Which share of Li replaced by Na puts the band gap of LiF (rock salt) at 7.5 eV, within 0.3 eV? Calculations with PBEsol in VASP settle it. Runs are only available at 0, 12.5, 62.5, 75 and 100 %.

Starting at 62.5 %: 6.8 eV. That is too low, and one run doesn't tell which way to go, so I tried 75 %: 6.5 eV.

A linear estimate from the last two runs points to about 33 %, so I ran the nearest setting, 12.5 %: 8.4 eV. 12.5 % and 62.5 % sit next to each other and their results straddle 7.5 eV, but both fall outside the tolerance. The nearer one is 62.5 %, at 6.8 eV. A linear estimate between them gives roughly 41 %.